Objective: a minimum direct gap of 1.66 eV ± 0.09 eV among 12 crystals of four elements. Method: PW91 in PySCF 2.15.1, one candidate per run. Structures used here come from an earlier relaxation with PBEsol. The mean atomic mass is already known for all candidates and is listed as follows.

| candidate | mean atomic mass (u) |
|---|---|
| CsKH2F4 (I422) | 31 |
| BaSn2PbO6 (P4/mmm) | 68 |
| Sr2ZrHfO6 (P4/mmm) | 54 |
| BaZr2PbO6 (Pmm2) | 62 |
| Ba2ZrTiO6 (P4mm) | 51 |
| Cs2SnPbI6 (P4/mmm) | 135 |
| Sr2HfTiO6 (Amm2) | 50 |
| ZrSnPb2O6 (Pmm2) | 72 |
| YAl2GaN4 (P-42m) | 34 |
| BaZrAl2O6 (R32) | 38 |
| ZnCdSi2O6 (R3) | 33 |
| ZnCdGe2O6 (R3) | 42 |

In earlier results for crystals of four elements, mean atomic masses and minimum direct gaps mostly moved in opposite directions: a higher mean atomic mass, a smaller minimum direct gap. This trend guides the selection here.

The first candidate is YAl2GaN4. Its minimum direct gap comes out as 2.57 eV.

Too high. Moving to a higher mean atomic mass, Ba2ZrTiO6 (51 u) is calculated and yields 2.42 eV.

Since the result is above target, BaSn2PbO6 is chosen for its higher mean atomic mass of 68 u. It gives 1.64 eV.

This crystal meets the target, and no further candidates need to be checked.